**Target mean nearest-neighbour distance for TiWO5 (Amm2): search over biaxial strain in the (010) plane**

Calculations with SevenNet-l3i5 in SevenNet are used to determine the biaxial strain in the (010) plane at which the mean nearest-neighbour distance of TiWO5 (Amm2) equals 1.883 Å, within 0.001 Å. Calculations are available only at the following settings: -3, -2, -1 and 0 %.

At 0 %, the first run yields 1.910 Å. It is known that stretching a crystal usually moves its atoms apart. As the value was too high, the search moved to -2 %, and the result was 1.893 Å.

A linear estimate based on the last two runs points to about -3.2 %, and the nearest available setting, -3 %, yields 1.884 Å. This lies within the tolerance of the target value, and the search ends here.

All runs are collected in the following table in the order of execution.

```
strain (%),mean nearest-neighbour distance (Å)
0,1.910
-2,1.893
-3,1.884
```